## Screening crystals that contain hafnium by elastic constant C12

Which of 12 crystals that contain hafnium has an elastic constant C12 of 27.42 GPa, within 6.00 GPa? You calculate the elastic constant C12 for one candidate at a time with MACE-MPA-0+D3(BJ) in MACE. We start from known values. The next table gives the mean nearest-neighbour distance of each candidate from earlier work.

```
candidate            mean nearest-neighbour distance (Å)
HfZn2GeO6 (R3)                                     1.963
HfTiPb2O6 (Fm-3m)                                  2.158
Zr2Hf3Se7S3 (P3m1)                                 2.631
HfAl2PbO6 (P4/mmm)                                 1.990
Hf4SeS7 (P3m1)                                     2.544
ZrHf4Ti3S16 (P-3m1)                                2.487
Sr2HfGeO6 (Fm-3m)                                  2.098
HfO2 (P4_2/nmc)                                    2.063
ZrHf3O8 (R-3m)                                     2.183
Hf3Se5S (P31m)                                     2.601
HfGeO4 (P-42_1m)                                   1.936
KLaHfSnO6 (P4/mmm)                                 2.199
```

The choice follows a trend from earlier results for crystals that contain hafnium. Where the mean nearest-neighbour distance is larger, the elastic constant C12 is mostly lower.

The search begins with HfZn2GeO6. The calculation yields an elastic constant C12 of 143.18 GPa. Since the value exceeds the target, ZrHf4Ti3S16 comes next, with a larger mean nearest-neighbour distance of 2.487 Å. It gives 32.63 GPa. The value is close enough to 27.42 GPa, so this crystal is the answer.